**Which of the crystals that contain hydrogen has the wanted band gap**

The question is this. Which of 9 crystals that contain hydrogen has a band gap of 2.96 eV, within 0.10 eV? The band gap is calculated for one candidate at a time, with LDA in the unnamed plane-wave code.

For each candidate, the volume per atom has already been calculated. We collect these values here.

```
candidate,structure,volume per atom (Å³)
NaH,CsCl type,11.86
Na3HSe,Pm-3m,17.11
YbH3,Fm-3m,7.58
RbCaH3,cubic perovskite,17.01
NaHF2,R-3m,10.98
CsH,zinc blende,37.67
TiH,rock salt,8.64
HfH2,I4/mmm,8.30
CsH,R-3m,27.84
```

We draw on earlier results for crystals that contain hydrogen. In these, a larger volume per atom usually comes with a larger band gap. The search is guided accordingly.

1. The starting candidate is HfH2. The value obtained is 0.00 eV.
2. This is too low. The next candidate should have a larger volume per atom. We take Na3HSe, with a volume per atom of 17.11 Å³. It gives 2.89 eV.

The search is complete after two runs. This is the crystal sought.